# Adjusting the biaxial strain in the (0001) plane to reach a target density of states near the Fermi level in TaNb3Co8 (R3m)

At which biaxial strain in the (0001) plane does the density of states near the Fermi level of TaNb3Co8 (R3m) reach 1.526 states/eV per atom, within 0.008 states/eV per atom? To answer this I ran calculations with PBEsol in VASP 6.6.1. The calculations can only be carried out at -3, -1.5, 0, +1.5 and +3 %, so the answer is limited to these settings.

A first run at -3 % gave a value of 1.428 states/eV per atom.

-1.5 % was tried next, because the first run, made at the end of the range of settings, gave a value that was too low and left candidates on one side only. It gave 1.455 states/eV per atom.

On a straight line through the two latest runs, the target falls at about +2.4 %. The run at +3 %, the closest available, gave 1.582 states/eV per atom.

Drawing a straight line through the last two results, one arrives at about +1.0 %. The closest setting available is +1.5 %, and it gave 1.528 states/eV per atom.

With this result the target is met within the tolerance, after four runs.

The following table summarises each run in turn, from first to last.

| strain (%) | DOS within 0.4 eV of the Fermi level (states/eV per atom) |
|---|---|
| -3 | 1.428 |
| -1.5 | 1.455 |
| 3 | 1.582 |
| 1.5 | 1.528 |